The question is which biaxial strain in its plane gives ZrTiSeS3O2 (single layer) a minimum direct gap of 0.62 eV, with a tolerance of 0.02 eV. PBEsol calculations in VASP settle it. The choice is limited to 0, +1, +2 and +4 %, since calculations are possible at these settings and at no others.

The search begins at +4 %, with a result of 1.06 eV. The opening run, at the extreme setting, gave a value above the target. That leaves settings on a single side, and +2 % came next, with a result of 0.85 eV. A linear estimate puts the target at roughly -0.2 %, so the next run is at 0 %, the closest setting. It gives 0.61 eV. Since the result is within the tolerance, the search ends.